### Screening crystals of four elements by maximum zone-centre phonon frequency without LO shift

Among 12 crystals of four elements, the search looks for a maximum zone-centre phonon frequency without LO shift of 636.5 cm⁻¹, within 20.0 cm⁻¹. Each candidate receives its own calculation with SevenNet-l3i5 in SevenNet.

Earlier calculations give the mean nearest-neighbour distance of each candidate, as the following table lists.

| candidate | structure | mean nearest-neighbour distance (Å) |
|---|---|---|
| Ti2NbCo8W | Pmm2 | 2.47 |
| ScAl2Ga2N5 | R3m | 1.95 |
| ScGa3Cu4O8 | P-3m1 | 1.90 |
| HfTiCN | P4/mmm | 2.21 |
| GaCuSO | P3m1 | 2.12 |
| LaYAl2S6 | R32 | 2.48 |
| NbSi2Ge4Pb | Pm | 2.52 |
| Ca2RuSnO6 | P4/mmm | 2.14 |
| NaLaIrO4 | I4mm | 2.09 |
| SrZr3Pb2O9 | P4/mmm | 2.27 |
| MnFe2PdB2 | Cmm2 | 2.18 |
| MgGaHC | P4/mmm | 2.20 |

Among crystals of four elements, a larger mean nearest-neighbour distance mostly goes with a lower maximum zone-centre phonon frequency without LO shift, according to earlier results. The search uses this to choose candidates. The search starts with NbSi2Ge4Pb, whose maximum zone-centre phonon frequency without LO shift comes out at 354.2 cm⁻¹. Too low. A candidate with a smaller mean nearest-neighbour distance follows, namely MnFe2PdB2 at 2.18 Å, and yields 551.0 cm⁻¹. By a linear estimate, the target corresponds to a mean nearest-neighbour distance of about 2.03 Å. Of the candidates left, NaLaIrO4 with 2.09 Å comes closest and returns 618.5 cm⁻¹. With this match, the search concludes after three runs.